Search among crystals that contain oxygen for a given mean nearest-neighbour distance

Target: a mean nearest-neighbour distance of 2.17 Å, within 0.01 Å, among 11 crystals that contain oxygen. Calculations run one candidate at a time, with PBE in GPAW. Candidates with their known mean atomic mass:

| candidate | structure | mean atomic mass (u) |
|---|---|---|
| BaNaTiBiO6 | F-43m | 51.32 |
| Mn2AlAgO6 | P4/mmm | 34.07 |
| Sr2TaAlO6 | P4/mmm | 47.92 |
| ScPO4 | I-4 | 23.32 |
| TiO2 | Pbcn | 26.62 |
| CaTaFePbO6 | F-43m | 58.01 |
| WO2 | rutile | 71.95 |
| SnSiO4 | P2_1/c | 35.13 |
| Zr2TiO6 | Immm | 36.26 |
| K4BiSbO5 | Amm2 | 51.56 |
| CuO | P4_2/mmc | 39.77 |

In crystals that contain oxygen, mean atomic mass is a useful guide, since earlier results mostly pair a higher mean atomic mass with a larger mean nearest-neighbour distance. The first candidate is CuO. Its mean nearest-neighbour distance comes out as 1.97 Å. That is below the target, so the next candidate should have a higher mean atomic mass: CaTaFePbO6, whose mean atomic mass is 58.01 u. It gives 2.16 Å. Found after two runs: this crystal is within the tolerance of the target value.